# Finding the thickness of a hydrogen-capped film with (10-10) faces that gives SiC (wurtzite) a target electron affinity

The aim is to find the thickness of a hydrogen-capped film with (10-10) faces that brings the electron affinity of SiC (wurtzite) to 2.14 eV, with a tolerance of 0.03 eV. Runs were done with optB88-vdW in CP2K. All structures were relaxed with PBE before these calculations were carried out. Only a fixed set of settings can be used for the runs, namely 5.4, 8, 10.7 and 13.4 Å.

The first run, at 8 Å, gives 1.83 eV. Because the value lies below the target and the direction is unknown after one run, a run at 10.7 Å followed. It gives 2.03 eV. The change was in the right direction but too small, so the next run was made further on, at 13.4 Å. This gives 2.15 eV. That lies within the tolerance, and no further runs were needed.